# Screening crystals that contain aluminium for a target effective electron mass

We search 8 crystals that contain aluminium for one with an effective electron mass of 0.18 mₑ within 0.01 mₑ, calculating effective electron mass with PBEsol in VASP for one candidate at a time.

Earlier calculations give the minimum direct gap of each candidate:

```json
[
  {"candidate": "Al3GaIn3P7 (R3m)", "minimum direct gap (eV)": 0.929},
  {"candidate": "ScAlGa2N4 (P3m1)", "minimum direct gap (eV)": 2.592},
  {"candidate": "LuAl2GaO6 (Cm)", "minimum direct gap (eV)": 3.222},
  {"candidate": "AlP (wurtzite)", "minimum direct gap (eV)": 2.331},
  {"candidate": "ScAlGa2In2N6 (Cm)", "minimum direct gap (eV)": 1.423},
  {"candidate": "Al2GaSb3 (I-4m2)", "minimum direct gap (eV)": 0.681},
  {"candidate": "Al3Ga2As4N (I-4m2)", "minimum direct gap (eV)": 0.398},
  {"candidate": "Al3SbAs2 (Imm2)", "minimum direct gap (eV)": 0.975}
]
```

For crystals that contain aluminium, a larger effective electron mass is mostly found together with a larger minimum direct gap, according to earlier results. Candidates are chosen accordingly.

The first candidate, Al3SbAs2, gives an effective electron mass of 0.32 mₑ. The next candidate, Al3Ga2As4N, has a smaller minimum direct gap of 0.398 eV, chosen because the last result was too high. Its result is 0.06 mₑ. Assuming a straight line through the last two results, the target lies at a minimum direct gap of about 0.664 eV. Al2GaSb3 (0.681 eV) is closest and yields 0.07 mₑ. The value falls short of the target. Al3GaIn3P7, whose minimum direct gap is larger at 0.929 eV, is calculated next. It gives 0.14 mₑ. We find no crystal that meets the criterion. The expected minimum direct gap lies between 0.929 eV and 0.975 eV, as inferred from the computed values and the rule used to select candidates. None of the candidates not yet computed has a minimum direct gap in that range. The closest computed value, 0.14 mₑ, belongs to Al3GaIn3P7.